CoCl2 (CdI2 type): biaxial strain in the plane normal to [001] for a specified pressure

Task: find the biaxial strain in the plane normal to [001] at which the pressure of CoCl2 (CdI2 type) reaches 3.30 GPa, within 0.30 GPa. Calculations with r2SCAN+rVV10 in the unnamed plane-wave code answer this. Runs are possible only at -4.03, -2.45, +0.99, +2.32 and +4.43 %.

Starting at +4.43 % gives -2.76 GPa. The current value is too low, and stretching a crystal lowers the pressure in it. The search therefore moves to +0.99 %. The result there is -0.68 GPa. A linear estimate from the last two runs puts the target at about -5.6 %. The run at -4.03 %, the closest setting, gives 3.26 GPa. That meets the target within the tolerance. The search stops here after three runs.